We look for the biaxial strain in the (110) plane at which the Fermi velocity of LiInO (P4/mmm) equals 7.59 ×10⁵ m/s, allowing a tolerance of 0.05 ×10⁵ m/s. The answer comes from calculations with PBEsol in VASP. The data set covers the settings 0, +1.5, +3 and +4.5 % and no others.

We begin at 0 %, where the calculation gives 7.79 ×10⁵ m/s.

The search began at one boundary of the settings, where the value proved too high. Moving to the only side left, it tries +3 % and finds 7.18 ×10⁵ m/s.

From the last two runs, a linear estimate places the target at roughly +1.0 %. The next run is at +1.5 %, the closest available setting, and yields 7.58 ×10⁵ m/s.

Since this lies within the tolerance, the search is finished.